Screening of crystals of space group Cmmm for a set formation energy

The aim is to find, among 15 crystals of space group Cmmm, one with a formation energy of −1.0072 eV/atom, within 0.1000 eV/atom. Candidates are calculated one at a time with PBEsol in VASP 6.6.1. From earlier calculations, the mean nearest-neighbour distance is known for every candidate:

| candidate | mean nearest-neighbour distance (Å) |
|---|---|
| HfSiO4 | 1.848 |
| FeNi2Pt | 2.560 |
| TiAl2 | 2.711 |
| IrRuO4 | 1.946 |
| HfNb3S8 | 2.414 |
| CaLi4Ta4PbO14 | 2.031 |
| MgSn3 | 3.228 |
| Zr2InCoAu | 2.658 |
| Ta2VW3 | 2.678 |
| ZrTi2TaSi4 | 2.622 |
| ZrHfCo4Ni4 | 2.381 |
| RbKAl2H8 | 1.897 |
| Zn4Ni3Ag | 2.510 |
| ScNiPt4 | 2.576 |
| Zn2SiO4 | 1.817 |

Earlier results for crystals of space group Cmmm show that those with a larger mean nearest-neighbour distance mostly have a higher formation energy, and this guides the choice.

First, ScNiPt4 is calculated, giving −0.5110 eV/atom. Since the result is too high, ZrHfCo4Ni4 is chosen for its smaller mean nearest-neighbour distance (2.381 Å). It gives −0.1007 eV/atom. With ZrHfCo4Ni4, the result moved away from the target, against expectation from mean nearest-neighbour distance. Other factors play a part, and the search goes on. IrRuO4 follows, as its mean nearest-neighbour distance of 1.946 Å is smaller and the last result was too high. The result is −1.0356 eV/atom. With the target of −1.0072 eV/atom met within the tolerance, this crystal is the one that was looked for.